# The strain normal to the plane of Zr3TiN2 (Pm) as a function of biaxial strain in the (010) plane

The question is which biaxial strain in the (010) plane gives Zr3TiN2 (Pm) a strain normal to the plane of -0.7 %, within 0.1 %. Runs at several settings with PET-MAD-S 1.6 in UPET answer it. For reference, the available settings are -2.4, -1.2, +1.2 and +2.4 %, and no others.

We begin at +2.4 %, which gives -1.2 %. It is known that a crystal that is stretched in a plane usually gets thinner across it. With the current value too low, the next setting to try is +1.2 %, which yields -0.7 %. This falls within the tolerance, so the search is complete.